Which of 15 crystals that contain antimony has a density of 4.7 g/cm³, within 0.1 g/cm³? We calculated the density with r2SCAN in the unnamed plane-wave code, one candidate at a time. Below, each candidate is listed together with its known mean atomic mass.

| candidate | structure | mean atomic mass (u) |
|---|---|---|
| RuSb | rock salt | 111 |
| Ga4SbAs3 | I-42m | 78 |
| GaSb3 | Fm-3m | 109 |
| In4SbAs3 | P-4m2 | 101 |
| Ga4SbP3 | P-43m | 62 |
| GaSb3 | Cu3Au type | 109 |
| Al3GaSb4 | I-42m | 80 |
| SbP2 | P4/nmm | 61 |
| Ga4Sb3N | P3m1 | 82 |
| ZrSb3 | Cu3Au type | 114 |
| GaSb | rock salt | 96 |
| BeSiSb2 | R3m | 70 |
| Ga3Sb2N | P3m1 | 78 |
| InSb2 | rutile | 119 |
| In4Bi3Sb | P-4m2 | 151 |

Among crystals that contain antimony, a higher mean atomic mass has mostly been found together with a higher density in earlier results, and the selection of candidates was guided accordingly.

For Ga4SbAs3, the first candidate, the calculation yields 5.4 g/cm³. The value lies above the target. The next candidate, Ga4SbP3, has a lower mean atomic mass of 62 u and gives 4.6 g/cm³. With the tolerance met, this crystal is identified as the one sought.